Biaxial strain in the (100) plane as a handle on the mean nearest-neighbour distance of Co2SiGe (P2_1)

The goal is a mean nearest-neighbour distance of 2.2898 Å, within 0.0020 Å, for Co2SiGe (P2_1). The setting to adjust is the biaxial strain in the (100) plane, and each run uses PET-OMAD-S in UPET 0.3.1. The settings that can be run are -2.4, -1.6, -0.8 and 0 %, and nothing in between.

The first run, at 0 %, gives 2.3216 Å.

So far the result is too high, and it is known that stretching a crystal usually moves its atoms apart. The search therefore continues with -0.8 % and obtains 2.3136 Å.

That moved in the right direction, though not far enough. Going further, to -2.4 %, gives 2.2909 Å.

That is close enough to 2.2898 Å to lie within the tolerance, so the search stops after three runs.